From 14 crystals that contain nitrogen, a crystal with a minimum direct gap of 5.906 eV, within 0.100 eV, is to be found. Candidates are calculated singly with TASK in VASP 6.6.1. Structures relaxed beforehand with HSE06 were used.

The candidates are listed with their known mean atomic mass.

```json
[
  {"candidate": "CaNbNO2", "structure": "P4mm", "mean atomic mass (u)": 35.80},
  {"candidate": "TaNO", "structure": "P2_1/c", "mean atomic mass (u)": 70.32},
  {"candidate": "InBN2", "structure": "R3m", "mean atomic mass (u)": 38.41},
  {"candidate": "Ge3N4", "structure": "P6_3/m", "mean atomic mass (u)": 39.13},
  {"candidate": "AlHgNO", "structure": "Pmma", "mean atomic mass (u)": 64.39},
  {"candidate": "ScAlIn2N4", "structure": "Cmmm", "mean atomic mass (u)": 44.70},
  {"candidate": "Ga3PN2", "structure": "Cmc2_1", "mean atomic mass (u)": 44.69},
  {"candidate": "Ga3SbN2", "structure": "Cmc2_1", "mean atomic mass (u)": 59.82},
  {"candidate": "SiGe5N8", "structure": "Pm", "mean atomic mass (u)": 35.95},
  {"candidate": "HC2N3", "structure": "Cmc2_1", "mean atomic mass (u)": 11.18},
  {"candidate": "ZnAlNO", "structure": "Pmc2_1", "mean atomic mass (u)": 30.59},
  {"candidate": "GaBN2", "structure": "R3m", "mean atomic mass (u)": 27.14},
  {"candidate": "AlBN2", "structure": "R3m", "mean atomic mass (u)": 16.45},
  {"candidate": "AlCdNO", "structure": "Pmc2_1", "mean atomic mass (u)": 42.35}
]
```

Among crystals that contain nitrogen, a higher mean atomic mass has mostly been found together with a smaller minimum direct gap in earlier calculations, and the search is guided accordingly.

The search starts with Ge3N4, for which 3.525 eV is obtained.

Too low. A lower mean atomic mass is chosen next, that of AlBN2 (16.45 u), which yields 5.233 eV.

The result is too low. HC2N3, whose mean atomic mass is lower at 11.18 u, follows and gives 5.881 eV.

This matches 5.906 eV within the tolerance, so the search is concluded with this crystal.